Finding the biaxial strain in the (001) plane at which ZnSnAs2 (I-42d) reaches a target volume per atom

Which biaxial strain in the (001) plane gives ZnSnAs2 (I-42d) a volume per atom of 27.012 Å³? We accept results within 0.030 Å³. The calculations use VASP with optPBE-vdW. Only a fixed set of settings can be used. These are -1, -0.5, 0, +0.5 and +1 %.

The first run, at +0.5 %, gives 26.867 Å³. From physics we know that stretching a crystal usually gives it more volume. The current value is too low, so we move to +1 %. The result is 27.000 Å³. The result lies within the tolerance of the target value. We stop.